### Target shear modulus: a search across crystals of space group R-3m that contain oxygen

I looked for a crystal among 10 crystals of space group R-3m that contain oxygen with a shear modulus of 70 GPa, within 2 GPa, calculating the shear modulus for one candidate at a time with MACE-MPA-0 in MACE 0.3.16. The table below gives the formation energy of every candidate, taken from earlier calculations.

```
candidate,formation energy (eV/atom)
Hf8BN3O4,-2.0378
LiSbO2,-1.4041
MgZnO2,-2.1346
RbBiO2,-1.4093
Sn2SeO3,-1.2657
ZrGeO4,-2.3116
HfGeO4,-2.4032
Mg2GaIn3O8,-2.0689
MgPtO2,-1.6153
ScSiO,-2.1538
```

Among crystals of space group R-3m that contain oxygen, a higher formation energy has mostly gone with a lower shear modulus in earlier results, and I chose candidates accordingly.

Starting with Sn2SeO3, I obtain 36 GPa. The value is below the target. Moving to a lower formation energy, I calculated Mg2GaIn3O8, whose formation energy is -2.0689 eV/atom, and found 58 GPa. Because this is too low, I picked ZrGeO4 next, with a lower formation energy (-2.3116 eV/atom). The calculation yields 71 GPa. With this result, the crystal meets the target value 70 GPa, and no further candidates were needed.